The aim is to find the biaxial strain in the (001) plane at which the minimum direct gap of InP (zinc blende) reaches 0.944 eV, within 0.020 eV. Calculations with SCAN in GPAW 26.7.0 answer this. Calculations could be carried out at -2, -1, 0, +1 and +2 % and at no other settings.

A first calculation at 0 % returns 0.991 eV. This is too high. One run does not show which direction to go, so a second run is made at +2 %. It gives 0.751 eV.

The target lies between the results at 0 % and +2 %. The next run is at +1 %, between them. It gives 0.870 eV. The settings 0 % and +1 % are neighbours, and their results bracket the target of 0.944 eV. Both results miss the tolerance. The closest result, 0.991 eV, comes from 0 %. Interpolating linearly between the two gives an estimate of about +0.4 %.